This entry searches for the biaxial strain in the (11-20) plane at which MgZn3O4 (P3m1) has a strain normal to the plane of -0.8 %, within 0.1 %. All runs use MACE-MPA-0 in MACE. Runs are available only at -1, -0.5, +0.5 and +1 %.

Run 1 at +0.5 % gives -0.5 %.
So far the value is too high. The search moves to +1 % because a crystal that is stretched in a plane usually gets thinner across it. Result: -1.0 %.
No available setting hits -0.8 %. Between +0.5 % and +1 % the result crosses the target, but both ends fall outside the tolerance. Nearest: +1 %, -1.0 %. Straight-line estimate: about +0.80 %.